Which of 10 films with (110) faces that contain oxygen has a minimum direct gap of 2.66 eV, within 0.09 eV? The minimum direct gap is calculated for one candidate at a time, with r2SCAN in VASP 6.6.1.

The following table shows the mean nearest-neighbour distance for each candidate, taken from earlier calculations.

\begin{tabular}{lrrr}
\hline
candidate & crystal structure & film & mean nearest-neighbour distance (Å) \\
\hline
Al4CO4(110) & Cmc2\_1 & 9.6 Å & 1.76 \\
TaRhO4(110) & I4\_1md & 7.1 Å & 1.92 \\
V2Zn2O7(110) & C2/m & 10.1 Å & 1.77 \\
CdO(110) & zinc blende & 7.2 Å & 2.14 \\
MgO(110) & rock salt & 8.8 Å & 2.03 \\
Ge2N2O(110) & Cmc2\_1 & 4.9 Å & 1.75 \\
SnO2(110) & rutile & 13.5 Å & 2.03 \\
LiInO2(110) & I4\_1/amd & 7.7 Å & 2.04 \\
Li2SiO3(110) & Cmc2\_1 & 9.2 Å & 1.69 \\
GeO2(110) & I-42d & 5.4 Å & 1.70 \\
\hline
\end{tabular}

For films with (110) faces that contain oxygen, earlier results link a larger mean nearest-neighbour distance with a smaller minimum direct gap in most cases. The choice of the next candidate followed this rule. The search starts with GeO2(110). The result is 2.96 eV. The result is above the target. So the next candidate has a larger mean nearest-neighbour distance: Ge2N2O(110), at 1.75 Å. It gives 2.60 eV. This crystal is therefore the one sought.